This search looks for the biaxial strain in the (0001) plane at which the bulk modulus of YAlN2 (P3m1) comes to 138 GPa, to within 1 GPa. PBEsol calculations, run in Quantum ESPRESSO. Only -2, -1, 0, +1 and +2 % are open for calculation.

The first calculation, at +2 %, returns 130 GPa. Run one sat at the edge of the available settings and came out too low. With one side left to search, 0 % is next. Result: 138 GPa. Close enough to the target of 138 GPa. Search finished.